The mean nearest-neighbour distance of HfTiPb2O6 (I4/m) depends on the biaxial strain in the (001) plane. Using PBE in VASP 6.6.1, we search for the setting that brings it to 2.123 Å, within 0.001 Å. Calculations can be carried out only at the following settings: -2.25, -1.5, -0.75 and 0 %.

Starting at -2.25 %, the value comes out as 2.116 Å. The value obtained so far is too low. Since stretching a crystal usually moves its atoms apart, the next run uses -1.5 %, which gives 2.123 Å. With this value the target of 2.123 Å is met within the tolerance, and the search is finished.